**Looking through crystals that contain hafnium for a given volume per atom**

I used PBEsol in CP2K 2026.2 to find which of 12 crystals that contain hafnium reaches a volume per atom of 11.472 Å³. The tolerance was 0.600 Å³, and each run covered one candidate.

The mean atomic mass is already known for each candidate. Here it is:

```
candidate   structure  mean atomic mass (u)
HfSn3O8          Cmmm                    55
Hf6Al2CN         C2/m                   115
HfZn2SnO6          R3                    52
ZrHfO4           R-3m                    56
Hf2TiSiO8       I-4m2                    47
HfTa2NbMo4     P4/mmm                   127
Hf2SiGeTe8       Pmmm                   123
ZrHfSe4          Cmmm                    98
Hf3Nb2Se10     I4/mmm                   101
HfAl          WC type                   103
Hf4CuAu          C2/m                   162
ZrHfAl4         F-43m                    63
```

Earlier results for crystals that contain hafnium show that those with a higher mean atomic mass mostly have a larger volume per atom. I used that to choose among the candidates.

ZrHfSe4 came first. Its volume per atom is 25.882 Å³. That is too high. So the next candidate has a lower mean atomic mass: HfZn2SnO6, at 52 u. It gives 11.568 Å³. So this is the crystal that meets 11.472 Å³.